Goal: an elastic constant C33 of 373 GPa, within 10 GPa, among 12 crystals of space group R3m. One candidate per run, calculated with PET-OMAD-S in UPET. Each candidate's volume per atom, as obtained in earlier calculations, is given here.

```
candidate,volume per atom (Å³)
Ga4In3As7,25.112
Al2Ga2InSb5,29.939
Hg5Te2Se2S,30.350
InBSbP,21.445
MgHg4Te4Se,33.194
In4AsP3,26.094
HgSiN2,12.235
Be4CdS5,15.996
In5SbAs2P2,28.240
CdSnSb2,34.259
Cd4Te2SeS,30.152
B5As2P2N,11.275
```

Earlier results for crystals of space group R3m indicate that those with a larger volume per atom mostly have a lower elastic constant C33, and the search uses this. Run 1: In5SbAs2P2, giving 102 GPa. The result lies below the target, so the search moves to a smaller volume per atom. B5As2P2N, at 11.275 Å³, gives 407 GPa. A straight line through the last two results puts the target at a volume per atom of about 13.166 Å³. Of the remaining candidates, HgSiN2 comes nearest (12.235 Å³) and gives 372 GPa. This is the crystal being looked for. The search ends after three runs.